The question considered here is at which biaxial strain in the plane normal to [001] the volume per atom of TiSi2 (Cmcm) reaches 14.43 Å³, to within 0.08 Å³. It is answered by calculations with r2SCAN in the unnamed plane-wave code. The available settings are restricted to -3.74, -2.91, 0, +0.38, +1.24, +2.28 and +4.91 %, and no intermediate values can be computed.

The initial run is made at −2.91 %. It gives 13.55 Å³.

At this stage the result is too low. It is known that stretching a crystal usually gives it more volume, and the search therefore moves to +0.38 %, where the value is 14.24 Å³.

A linear estimate from the last two results places the target near +1.29 %. The run is therefore made at +1.24 %, the closest setting available, and yields 14.43 Å³.

The deviation from the target is within the tolerance, and the search ends here.

For reference, every run is collected below in the order of execution.

```
strain (%),volume per atom (Å³)
-2.91,13.55
0.38,14.24
1.24,14.43
```